**Films that contain strontium screened by surface energy**

Our candidates are 13 films that contain strontium. The goal is a surface energy of 0.48 J/m², within 0.04 J/m². Each calculation uses MACE-MPA-0 in MACE and covers one crystal.

First, the mean nearest-neighbour distance of every candidate. Earlier calculations give these values:

```
candidate          crystal structure    film  mean nearest-neighbour distance (Å)
Sr2HfSiO6(110)                 Fm-3m  10.9 Å                               1.9796
SrIn2Pt(001)                    Cmcm  12.0 Å                               2.8696
Ba2SrSi6(010)                   C2/m   4.0 Å                               2.6226
SrTaNO2(010)                  Pmc2_1  17.2 Å                               2.0633
Sr2Ag2PbAs(11-20)              P-6m2   7.1 Å                               2.8841
Sr2HfRuO6(100)                  I4/m  11.2 Å                               2.1020
SrCd2SbP(11-20)                 P3m1   9.0 Å                               2.7928
SrHf2PbO6(100)                 I-42m   5.7 Å                               2.0792
SrFePdGe2(100)                 I-4m2   8.5 Å                               2.5809
Sr3MnN3(0001)                 P6_3/m  13.0 Å                               2.1254
SrMgTeSe(11-20)                  R3m   4.3 Å                               2.7256
SrAl4(100)                    I4/mmm   6.7 Å                               2.8061
Sr2Pb3(100)                   P4/mbm  12.6 Å                               3.2690
```

To choose, we use what earlier results show for films that contain strontium. Those with a larger mean nearest-neighbour distance mostly have a lower surface energy.

First up is SrTaNO2(010), with a surface energy of 1.40 J/m².

The result is too high. We move to a larger mean nearest-neighbour distance and take SrAl4(100) (2.8061 Å). It gives 0.85 J/m².

We are above the target. So we look for a larger mean nearest-neighbour distance. Sr2Pb3(100), at 3.2690 Å, gives 0.47 J/m².

The search is over after three runs: this crystal is the one we were looking for.